Calculations with r2SCAN in VASP 6.6.1 were used to determine the pressure at which In5SbP2N2 (R3m) attains a density of 5.76 g/cm³, within 0.01 g/cm³. Only the settings 0, 1, 2, 3 and 4 GPa are accessible in the present set of runs.

Starting from 0 GPa, we obtain 5.68 g/cm³.

At this stage the result was too low. It is known that pressure raises the density, so 2 GPa was chosen next, giving 5.83 g/cm³.

The linear estimate from the last two runs is about 1.1 GPa. Choosing the nearest setting, 1 GPa, gives 5.76 g/cm³.

This lies within the tolerance, and the search for 5.76 g/cm³ ended after three runs.

A full record of the runs, kept in the order of execution, is given in the table below.

| pressure (GPa) | density (g/cm³) |
|---|---|
| 0 | 5.68 |
| 2 | 5.83 |
| 1 | 5.76 |